## Finding the shear strain between [11-20] and [1-100] that gives NbN (WC type) a chosen mean nearest-neighbour distance

The question here is which shear strain between [11-20] and [1-100] sets the mean nearest-neighbour distance of NbN (WC type) to 2.261 Å, within 0.001 Å, and we answer it with LAK calculations in VASP. Only the settings 0, +1.5, +3 and +4.5 % are open to calculation.

We start at 0 % and obtain 2.269 Å.

A first result above the target at the outermost setting leaves only one direction open. The search therefore turns to +1.5 % and finds 2.261 Å. With this value inside the tolerance, no further run is needed.